**On the density of crystals of space group I4_1/amd that contain nitrogen and the search for a target value**

To identify which of 8 crystals of space group I4_1/amd that contain nitrogen has a density of 3.769 g/cm³ within 0.300 g/cm³, we compute the density of individual candidates sequentially with PBEsol in the unnamed code. For every candidate, the mean atomic mass is available beforehand and is summarized in the table.

```json
[
  {"candidate": "HfCuN2", "mean atomic mass (u)": 68},
  {"candidate": "Sc2N", "mean atomic mass (u)": 35},
  {"candidate": "W2N", "mean atomic mass (u)": 127},
  {"candidate": "Ti2N", "mean atomic mass (u)": 37},
  {"candidate": "MgHfN2", "mean atomic mass (u)": 58},
  {"candidate": "HfCdN2", "mean atomic mass (u)": 80},
  {"candidate": "Al2N", "mean atomic mass (u)": 23},
  {"candidate": "CaHfN2", "mean atomic mass (u)": 62}
]
```

For crystals of space group I4_1/amd that contain nitrogen, prior data suggest that the mean atomic mass and the density rise together: a higher mean atomic mass mostly coincides with a higher density. This relation is used to guide the search. For the first candidate, Ti2N, the calculation yields 4.927 g/cm³. This result is too high, so a crystal with a lower mean atomic mass is chosen next: Al2N, with a mean atomic mass of 23 u. It gives 3.293 g/cm³. Drawing a straight line through the last two points, the target corresponds to a mean atomic mass near 27 u. Of those left, Sc2N is closest at 35 u, and its result is 3.704 g/cm³. With this result, the desired crystal has been found after three runs in total.